Sequential PBE calculations in VASP are used to identify, among 10 chlorine-doped crystals, a crystal with a change in volume per atom of 6.573 % within 0.200 %.

The distance to the site's neighbours of the candidates, known from previous calculations, is listed below.

| candidate | crystal structure | defect | mean distance to neighbours (Å) |
|---|---|---|---|
| ZnSnO3 | R32 | Cl-doped, cell of 40 atoms | 2.5290 |
| La2Zr2O7 | Fd-3m | Cl-doped, cell of 44 atoms | 2.6955 |
| ZnBe3O4 | Amm2 | Cl-doped, cell of 32 atoms | 2.1918 |
| PdS2 | Pa-3 | Cl-doped, cell of 24 atoms | 2.5286 |
| ZnCd3S4 | P-43m | Cl-doped, cell of 32 atoms | 2.7756 |
| Mg2Zn3O5 | C2/m | Cl-doped, cell of 30 atoms | 2.4421 |
| MgSn2Se2S | P-3m1 | Cl-doped, cell of 24 atoms | 3.0394 |
| Pb4SeS3 | I4/mmm | Cl-doped, cell of 32 atoms | 3.1250 |
| TaC | rock salt | Cl-doped, cell of 32 atoms | 2.5321 |
| HfTaC2 | R-3m | Cl-doped, cell of 28 atoms | 2.5345 |

Among chlorine-doped crystals, previous calculations indicate that those with a larger distance to the site's neighbours mostly have a smaller change in volume per atom, which is used to select the next candidate.

Starting with Cl-doped La2Zr2O7, the change in volume per atom is 4.144 %.

The value falls short of the target. Cl-doped PdS2, whose distance to the site's neighbours is smaller at 2.5286 Å, is calculated next. It gives 0.626 %.

The result for Cl-doped PdS2 moved away from the target, contrary to the rule of thumb, indicating that distance to the site's neighbours is not the only factor. Since the value is too low, we move to a smaller distance to the site's neighbours and calculate Cl-doped ZnBe3O4 (2.1918 Å), which yields 6.390 %.

This crystal is therefore identified as the one sought, and no further candidates are examined.